## Which biaxial strain in the (100) plane gives Al3InO6 (Cm) the wanted minimum direct gap

Here is how I found the biaxial strain in the (100) plane at which Al3InO6 (Cm) has a minimum direct gap of 3.526 eV, to within 0.001 eV. All runs were done with PBEsol in VASP 6.6.1. Bear in mind that the calculations can be set up at -2.25, -1.5, -0.75 and 0 % and at no other settings.

At 0 %, the first calculation came out at 3.397 eV.

Since the starting run sat at the extreme end of the range and its result was already too low, the search could only move the other way. I tried -1.5 % next and got 3.526 eV. Since this lies within the tolerance, the search was complete after two runs.